### Crystals of space group P2_1/m: search by mean nearest-neighbour distance

Among 14 crystals of space group P2_1/m, one with a mean nearest-neighbour distance of 2.6331 Å (tolerance 0.0300 Å) is wanted. Candidates are calculated singly with PBE in GPAW. The mean atomic mass of each candidate is already known:

```
candidate  mean atomic mass (u)
Hf2GeN4                      69
Si3Ge                        39
BaTeCNCl                     65
Mo2S3                        58
HfTiSe4                      90
CuAg2Sn                      99
Pd2SiGe                      78
Nb2Se3                       85
LiSbS2                       48
Ni2SiGe                      55
Ge2SnN4                      46
AlAu                        112
LaLuO3                       72
Pt2SiGe                     123
```

The choice of candidate follows a trend seen in earlier results for crystals of space group P2_1/m: a higher mean atomic mass mostly comes with a larger mean nearest-neighbour distance.

1. We start with Hf2GeN4. Its mean nearest-neighbour distance comes out as 1.9649 Å.
2. Too low. The next candidate, AlAu, has a higher mean atomic mass of 112 u and gives 2.6248 Å.

The search ends with AlAu, at 2.6248 Å against a target of 2.6331 Å, after two runs.